This report tracks a search for the strain along a shortest lattice vector under uniaxial stress that brings the mean nearest-neighbour distance of Fe2SeS (single layer) to 2.1631 Å within 0.0006 Å, using PBEsol in the unnamed code. The available settings are limited to -1.5, 0, +1.5 and +3 %.

The first run, at 0 %, gives 2.1607 Å.

The value is too low, but a single run cannot tell which way to move. At +3 % we get 2.1519 Å.

By a straight line through the last two points, the target lies near -0.8 %. At -1.5 %, the closest available, the result is 2.1632 Å.

The target, 2.1631 Å, is met within tolerance. Search complete.